Here we search for the strain along [111] under uniaxial stress that brings the density of ZnSe (zinc blende) to 5.219 g/cm³ within 0.004 g/cm³, using Stillinger-Weber in LAMMPS. Keep in mind that runs are possible only at -2, -1, 0, +1 and +2 %.

At 0 %, the starting point, the result is 5.263 g/cm³. So far the result is too high. We know that stretching a crystal usually lowers its density, and this tells us which side to move to. The next setting is +1 %, and it gives 5.242 g/cm³. Drawing a straight line through the last two points, we expect the target at about +2.1 %. At +2 %, the nearest setting we can use, the result is 5.222 g/cm³. That is within the tolerance, and the search ends here.